## A target maximum zone-centre phonon frequency without LO shift among crystals that contain silicon

Among 14 crystals that contain silicon, which one reaches a maximum zone-centre phonon frequency without LO shift of 411.98 cm⁻¹ within 8.00 cm⁻¹? The maximum zone-centre phonon frequency without LO shift is calculated for a single candidate at a time, using MACE-MPA-0 in MACE.

Each candidate comes with a known mean atomic mass, as listed below.

```
candidate            mean atomic mass (u)
Ru5Si3Ge2 (P2/m)                     73.5
Ni2SiGe (P2_1/m)                     54.5
La2AgSi2Pb (Imm2)                   108.2
Ni2Pd5Si2Ge2 (P3m1)                  77.4
Zr2HfSi3C6 (P31m)                    43.1
NiMoSi2 (P4/mmm)                     52.7
Co8Si7Ge (Cm)                        46.3
HfSi2GeS8 (P3m1)                     47.0
La2Fe3Ru3Si4 (P2/m)                  71.7
VSiGe (P4mm)                         50.6
NiRuSi2 (P2_1)                       54.0
Ti2NiPtSi2 (P2_1/m)                  67.6
LuSi2 (P6/mmm)                       77.0
Ta2VSi6 (C222)                       64.6
```

Earlier results for crystals that contain silicon show that those with a higher mean atomic mass mostly have a lower maximum zone-centre phonon frequency without LO shift, and we use this to guide the choice.

Our first choice is Ru5Si3Ge2. Its maximum zone-centre phonon frequency without LO shift is 342.29 cm⁻¹.

Too low, so we move to a lower mean atomic mass and try Ta2VSi6 (64.6 u). Its result is 409.25 cm⁻¹.

So this is the crystal in question, and no further candidates need to be checked.